For CuInS2 (I-42d), the volume per atom should come to 20.647 Å³, within 0.020 Å³. Calculations with SOGGA in VASP determine the biaxial strain in the (001) plane needed. Calculations are available only at the following settings: 0, +1, +2 and +3 %.

We start at 0 % and obtain 20.520 Å³.

So far the result is too low. It is known that stretching a crystal usually gives it more volume. The search therefore continues with +2 % and obtains 20.760 Å³.

Drawing a straight line through the last two results puts the target near +1.1 %. At the nearest setting, +1 %, the result is 20.646 Å³.

That falls within the tolerance, which ends the search. It took three runs in total.